Ti2AlCo2Ir (Amm2): choosing the biaxial strain in the (100) plane to reach a target volume per atom

Using PBEsol in VASP 6.6.1, we look for the biaxial strain in the (100) plane at which the volume per atom of Ti2AlCo2Ir (Amm2) equals 13.15 Å³ to within 0.02 Å³. The choice is limited to -0.75, 0, +0.75 and +1.5 %. Runs at other settings are not possible.

We start at 0 % and obtain 13.12 Å³. The result so far is too low, and stretching a crystal usually gives it more volume. On that basis the search continues with +0.75 %, which returns 13.20 Å³. No setting reaches the target of 13.15 Å³ within the tolerance. The neighbouring settings 0 % and +0.75 % give results on either side of it, but neither is close enough. The closest is 0 %, with 13.12 Å³. A straight line between the two results reaches the target at about +0.28 %.